The question here is which strain along [0001] under uniaxial stress sets the density of InAlN2 (P3m1) to 5.470 g/cm³, within 0.004 g/cm³, and we answer it with r2SCAN calculations in VASP 6.6.1. Only the settings -1.5, -0.75, 0, +0.75 and +1.5 % are open to calculation.

A first calculation at +0.75 % gives 5.428 g/cm³. The value so far is too low. Since stretching a crystal usually lowers its density, the next run moves to 0 %, which gives 5.449 g/cm³. A straight line through the last two runs reaches the target at about −0.75 %. The nearest available setting is −0.75 %, and it gives 5.468 g/cm³. The result meets the target within the tolerance, and the search stops after three runs.